Which biaxial strain in the (0001) plane gives TiFe2BiO6 (R3) a volume per atom of 11.475 Å³, to within 0.010 Å³? Calculations with PBEsol in VASP are used to find out. Consider only 0, +1, +2 and +3 %, since runs at any other setting are not possible here.

We begin at 0 % and obtain 11.268 Å³. The value so far is too low. Since stretching a crystal usually gives it more volume, the next setting is +1 %. It gives 11.351 Å³. We proceed further, to +3 %, because the previous step fell short. It gives 11.506 Å³. We next take +2 %, between +1 % and +3 %, whose results enclose the target. It gives 11.434 Å³. The search ends without a setting that meets the target 11.475 Å³. The results for the neighbouring settings +2 % and +3 % bracket it, yet both lie outside the tolerance. Setting +3 % comes closest, with 11.506 Å³. By linear interpolation, the target would be reached at about +2.6 %.